This search concerns 13 crystals that contain tantalum, of which one with a formation energy within 0.080 eV/atom of -0.388 eV/atom is to be found. Each candidate is evaluated separately in the unnamed plane-wave code with PBE+D3(BJ). For each candidate, the mean nearest-neighbour distance has been obtained in earlier calculations. These values are listed here.

```
candidate     structure  mean nearest-neighbour distance (Å)
TaAlF5             Immm                                 1.84
TaNbSe3S           P3m1                                 2.55
TaSn2Se3S3           Cm                                 2.57
TaPBr8             P2/m                                 2.49
TaNbS4            P-6m2                                 2.47
TaBiSe2S2          P3m1                                 2.66
TaWS4             P-6m2                                 2.44
TaRe2SnSe3S5       P3m1                                 2.50
TaSnTe4            P2/m                                 2.82
TaNbBr5Cl3           P1                                 2.48
Ta3WSeS7           P3m1                                 2.46
HfTaSi2O8          C2/m                                 1.78
TaMo3Se2S6         Imm2                                 2.43
```

For crystals that contain tantalum, earlier results indicate that the formation energy is mostly higher where the mean nearest-neighbour distance is larger. The candidates are chosen on this basis. Starting with TaWS4, a value of -1.058 eV/atom was obtained. As the last result is too low, TaBiSe2S2, with a larger mean nearest-neighbour distance (2.66 Å), was calculated next and gave -0.429 eV/atom. The value falls within the tolerance, so the search was stopped at this crystal.